Using PBEsol in FLEUR, we look for the biaxial strain in the (001) plane at which NbCoSb (half-Heusler) reaches a Fermi velocity of 1.99 ×10⁵ m/s, allowing 0.01 ×10⁵ m/s either way. Only a fixed set of settings is available for runs, namely 0, +0.8, +1.6 and +2.4 %.

At 0 %, the first calculation gives 2.08 ×10⁵ m/s. With the first run at one end of the range and its value too high, the remaining choices all lie on one side. Running +0.8 % gives 2.05 ×10⁵ m/s. A linear estimate from the last two runs gives about +2.40 %. The nearest setting we can use is +2.4 %, and it gives 1.98 ×10⁵ m/s. That lands within the tolerance, so we are done after three runs.